Our goal is to find, among 11 crystals that contain sulfur, a crystal with a maximum zone-centre phonon frequency without LO shift of 466 cm⁻¹, to within 20 cm⁻¹. The maximum zone-centre phonon frequency without LO shift is calculated with SevenNet-0+D3(BJ) in SevenNet, one candidate at a time. From earlier calculations, we already know the volume per atom of each candidate:

| candidate | volume per atom (Å³) |
|---|---|
| Zn5Te2Se2S (R3m) | 24.1 |
| Cd4TeSeS2 (P3m1) | 28.3 |
| AuBS2 (I-42d) | 15.4 |
| GaInSeS (P-6m2) | 25.8 |
| Ge4SN4O (Cm) | 14.5 |
| Ga2In2Se3S (P3m1) | 26.4 |
| In4Se3S3 (P2/m) | 24.0 |
| MoTeS (R3m) | 20.5 |
| Ga4TeSe2S (P3m1) | 25.0 |
| W4Te3S5 (P3m1) | 19.9 |
| Au2SO4 (Fddd) | 16.6 |

We can use a trend from earlier results: among crystals that contain sulfur, when the volume per atom goes up, the maximum zone-centre phonon frequency without LO shift mostly goes down. So when the maximum zone-centre phonon frequency without LO shift should be lower, we pick a candidate whose volume per atom is larger. Starting with MoTeS, the maximum zone-centre phonon frequency without LO shift is 359 cm⁻¹. With the value below the target, W4Te3S5 is tried next for its smaller volume per atom of 19.9 Å³. The result is 398 cm⁻¹. This is below the target. The next crystal is Au2SO4, whose volume per atom of 16.6 Å³ is smaller. It gives 969 cm⁻¹. After three runs, the picture is this. Based on our results and the rule behind the search, the wanted crystal should have a volume per atom between 16.6 Å³ and 19.9 Å³. When we check the untried candidates, not one of them has a volume per atom in that interval. So we close the search without finding it. For reference, the closest value we saw was W4Te3S5's, 398 cm⁻¹.